Calculations with r2SCAN+rVV10 in the unnamed code were run one candidate at a time to find which of 10 hafnium-doped crystals had a substitution energy of -1.63 eV, within 0.20 eV.

Earlier calculations had given the change in volume per atom for every candidate. The values were as follows.

```
candidate	crystal structure	defect	change in volume (%)
TiCo2	cubic Laves	Hf-doped, cell of 24 atoms	1.3
Co	fcc	Hf-doped, cell of 27 atoms	3.2
TiSiC2	R3m	Hf-doped, −1% biaxial strain in the (0001) plane, cell of 64 atoms	0.4
NiSi2	fluorite	Hf-doped, cell of 24 atoms	5.8
Bi3SbTe6	R3m	Hf-doped, cell of 40 atoms	-0.3
Ge2Sb2Te5	P-3m1	Hf-doped, cell of 36 atoms	-0.4
AlNi	CsCl type	Hf-doped, cell of 32 atoms	4.3
ZnTe	zinc blende	Hf-doped, cell of 32 atoms	1.7
SrAgBiSe3	P2_1/m	Hf-doped, cell of 24 atoms	-2.7
Ti3AlC2	P6_3/mmc	Hf-doped, cell of 48 atoms	0.9
```

Earlier results for hafnium-doped crystals showed that those with a larger change in volume per atom mostly had a higher substitution energy, and this guided the choice of candidates.

The search began with Hf-doped TiSiC2. Its substitution energy was calculated as 0.44 eV.

Since the value was too high, the next candidate had a smaller change in volume per atom. This was Hf-doped SrAgBiSe3, with a change in volume per atom of -2.7 %, and it gave -2.03 eV.

Since the value was too low, the next candidate had a larger change in volume per atom. This was Hf-doped Ge2Sb2Te5, with a change in volume per atom of -0.4 %, and it gave -1.61 eV.

This crystal met the requirement, and no further candidates were checked.